Calculations at the PBEsol level in VASP are used here to find, one by one, which of 11 crystals of space group P-1 has an effective hole mass of 2.6 mₑ, within 0.1 mₑ. Each candidate's band gap, taken from earlier calculations, appears in the following table.

| candidate | band gap (eV) |
|---|---|
| ZnCuH4S2O10 | 0.59 |
| Al2SiO5 | 5.53 |
| Tl2SnSe3 | 0.58 |
| Zr2HfTiO8 | 2.49 |
| TiSi2GeO8 | 1.70 |
| TiSiSn2O8 | 1.83 |
| ZrHf3O8 | 3.81 |
| VCdBiO6 | 0.79 |
| PdPtSe2S2 | 0.39 |
| ZrSi2GeO8 | 2.53 |
| HfSi2GeO8 | 2.72 |

The choice of candidates draws on earlier results for crystals of space group P-1, in which those with a larger band gap mostly show a larger effective hole mass. The first candidate is TiSiSn2O8, with an effective hole mass of 1.6 mₑ. The value lies below the target. A candidate with a larger band gap is needed. ZrHf3O8, at 3.81 eV, gives 2.6 mₑ. The search is complete after two runs, since this crystal meets the target.